We search 10 crystals of three elements for a minimum direct gap of 1.382 eV, within 0.200 eV, calculating one candidate at a time with r2SCAN in the unnamed plane-wave code. Previous calculations supply the following values of formation energy:

```
candidate,structure,formation energy (eV/atom)
TaGaO4,P2/c,-2.687
Mg6Te5Se,C2/m,-1.052
ScIn5N6,P31m,-0.394
Al3InN4,P3m1,-1.152
BPO4,I-4,-2.481
ScAuC,P6_3mc,0.017
SrTa2O6,P-31m,-3.260
Zn3CdSe4,Cm,-0.805
LaNbSe4,I4_1/a,-1.331
CaCo2O4,Pnma,-1.917
```

The choice of candidate follows a pattern seen earlier for crystals of three elements. Where the formation energy is higher, the minimum direct gap is mostly smaller. For SrTa2O6, calculated first, the result is 4.947 eV. The result is above the target. We turn to CaCo2O4, whose formation energy is higher at −1.917 eV/atom, and obtain 1.296 eV. With a value this close to the target of 1.382 eV, this crystal is the answer, found after two runs.